The task was to determine the share of O replaced by Cl that brings the lattice parameter c of TiVO4 (Cmmm) to 2.95 Å within 0.01 Å. I used PBEsol in VASP 6.6.1 for this. The calculations can only be carried out at 0, 6.25, 12.5 and 25 %, so the answer is limited to these settings.

The calculation at 12.5 %, the first of the series, gave 2.97 Å.

Since the value was too high and the direction was not yet known, I made a second run at 6.25 %, obtaining 2.95 Å. As this is within the tolerance, no further runs were needed. The search took two runs in total.